Exercise: search 10 crystals of space group F-43m for a volume per atom of 18.2 Å³. The tolerance is 0.3 Å³. We calculate one candidate at a time with PBEsol in Quantum ESPRESSO. Each candidate's mean atomic mass is given below. These values are known before the search begins.

| candidate | mean atomic mass (u) |
|---|---|
| CaLiAlAu | 67.74 |
| Li2AgGe | 48.59 |
| KSrNbPO6 | 34.66 |
| KNaWCl6 | 50.96 |
| LiPtRhBi | 128.48 |
| ZnGa4CdO8 | 41.76 |
| KCaNbSnO6 | 38.68 |
| Be5Pd | 25.25 |
| MgHfTiPbO6 | 55.39 |
| BaSrHfTiO6 | 54.73 |

Earlier results for crystals of space group F-43m show a trend. Those with a higher mean atomic mass mostly have a larger volume per atom. We use this to guide the choice.

A first calculation for MgHfTiPbO6 yields a volume per atom of 12.5 Å³. We are below the target. We therefore move to a higher mean atomic mass. The candidate CaLiAlAu has 67.74 u and gives 18.1 Å³. The result agrees with the target 18.2 Å³ within the tolerance. The search ends with this crystal after two runs.